### Screening crystals of space group P4/mmm that contain chlorine by minimum direct gap

Candidates: 9 crystals of space group P4/mmm that contain chlorine. Target minimum direct gap: 0.595 eV, within 0.100 eV. Method: PBE in CP2K, one candidate at a time. The geometries are PBEsol-relaxed.

For every candidate, the mean atomic mass is already known:

```
candidate,mean atomic mass (u)
Rb4HCl3,56.2
Rb2LiInCl6,50.5
Cs2LiInCl6,60.0
CsTlGe2Cl6,69.5
CsRbSn2Cl6,66.8
CsRbCa2Cl6,51.1
K2LiInCl6,41.3
In4BrCl3,80.7
Li4BN2Cl,12.8
```

Earlier results cover crystals of space group P4/mmm that contain chlorine. In these, the minimum direct gap is mostly smaller where the mean atomic mass is higher. The search uses this as a guide.

Rb4HCl3 is calculated first. It gives 3.640 eV. The result is too high. Next is CsTlGe2Cl6, with a higher mean atomic mass (69.5 u). It gives 0.612 eV. This is the crystal sought. The search ends after two runs.